Using PBEsol in GPAW 26.7.0, we calculate the strain normal to the plane of HfVO4 (P-42_1m) at several settings of the biaxial strain in the (001) plane, looking for the one that gives 0.7 % within 0.1 %. Runs are available at -2, -1, +1 and +2 % and at no other settings.

Starting at +2 %, the calculation returns −1.2 %. A value that is too low can be corrected with some basic physics: a crystal that is stretched in a plane usually gets thinner across it. So we move to −1 %. This gives 0.7 %. That is within the tolerance, and no further runs are needed.